## Search for a given band gap in films that contain magnesium

Which of 12 films that contain magnesium reaches a band gap of 2.0 eV, within 0.1 eV? PBEsol calculations in VASP 6.6.1 test one candidate at a time. Each candidate's mean nearest-neighbour distance, taken from earlier calculations:

```json
[
  {"candidate": "Mg15Al2Cd3(111)", "crystal structure": "–", "film": "13 Å, Al at the surface", "mean nearest-neighbour distance (Å)": 3.0655},
  {"candidate": "MgZnO2(11-20)", "crystal structure": "R3m", "film": "4.8 Å", "mean nearest-neighbour distance (Å)": 1.8935},
  {"candidate": "Mg2SeS(100)", "crystal structure": "Pmmn", "film": "9.4 Å", "mean nearest-neighbour distance (Å)": 2.5361},
  {"candidate": "MgPb(100)", "crystal structure": "Pmma", "film": "13.3 Å", "mean nearest-neighbour distance (Å)": 3.1735},
  {"candidate": "YbMg2Sb2(0001)", "crystal structure": "P-3m1", "film": "7.4 Å", "mean nearest-neighbour distance (Å)": 2.8445},
  {"candidate": "MgGeO3(001)", "crystal structure": "C2/m", "film": "18.7 Å", "mean nearest-neighbour distance (Å)": 1.8746},
  {"candidate": "MgAg(110)", "crystal structure": "CsCl type", "film": "7.0 Å", "mean nearest-neighbour distance (Å)": 2.7977},
  {"candidate": "Li3MgAl2Ga2(110)", "crystal structure": "–", "film": "9 Å, Mg at the surface", "mean nearest-neighbour distance (Å)": 2.6779},
  {"candidate": "MgAl2Si2(11-20)", "crystal structure": "P-3m1", "film": "4.1 Å", "mean nearest-neighbour distance (Å)": 2.5319},
  {"candidate": "MgZn2Te2Se(100)", "crystal structure": "Imm2", "film": "6.4 Å", "mean nearest-neighbour distance (Å)": 2.5299},
  {"candidate": "MgZn5O6(100)", "crystal structure": "C2", "film": "4.8 Å", "mean nearest-neighbour distance (Å)": 1.8853},
  {"candidate": "SrCaMg4(10-10)", "crystal structure": "P6_3mc", "film": "11.0 Å", "mean nearest-neighbour distance (Å)": 3.2548}
]
```

Since a larger mean nearest-neighbour distance has mostly meant a smaller band gap for films that contain magnesium in earlier results, the next candidate is picked by its mean nearest-neighbour distance.

First up is YbMg2Sb2(0001), at 1.3 eV. The result is too low. Next comes MgZn2Te2Se(100), whose mean nearest-neighbour distance is smaller (2.5299 Å). It gives 1.7 eV. Since the result falls short of the target, the next candidate is chosen with a smaller mean nearest-neighbour distance. This is MgZnO2(11-20), with a mean nearest-neighbour distance of 1.8935 Å, and its calculation yields 2.0 eV. This crystal is the one the search was looking for.